## Which of the crystals of space group P4/mmm has the wanted density

Using LDA in VASP, we calculate the density of candidates from a set of 10 crystals of space group P4/mmm, one at a time, until one lies within 0.500 g/cm³ of 5.099 g/cm³. Each candidate comes with a known mean atomic mass, listed below.

| candidate | mean atomic mass (u) |
|---|---|
| HgPt | 197.84 |
| LiSc | 25.95 |
| Zr3Ag | 95.39 |
| BAs | 42.87 |
| CdPt | 153.75 |
| LaMg3 | 52.96 |
| TaRu | 141.01 |
| Cs2GeCl | 93.47 |
| CsCdCl3 | 70.33 |
| ZnPt | 130.23 |

We can use a trend from earlier results here. For crystals of space group P4/mmm, those with a higher mean atomic mass mostly also have a higher density.

For Zr3Ag, the first crystal we try, the result is 7.963 g/cm³.

Since the result is too high, the next candidate should have a lower mean atomic mass. We take CsCdCl3 (70.33 u) and get 4.325 g/cm³.

Drawing a straight line through the last two points, we expect the target near a mean atomic mass of 75.66 u. We pick Cs2GeCl (93.47 u), the nearest remaining, and get 4.774 g/cm³.

That matches the target within the tolerance, and the search ends with this crystal.